This section describes a search: at which biaxial strain in the (0001) plane does the mean nearest-neighbour distance of TaNbC2 (P-6) come to 2.1648 Å, within 0.0020 Å? The calculations were done with PET-OMat-S, using UPET. We can run the calculation at 0, +0.8, +1.6 and +2.4 %, and at no other setting.

At 0 %, the first calculation gives 2.1550 Å. The result so far is too low, and stretching a crystal usually moves its atoms apart. On that basis the search continues with +0.8 %, which returns 2.1645 Å. With this result inside the tolerance, the search is complete. It took two runs in total.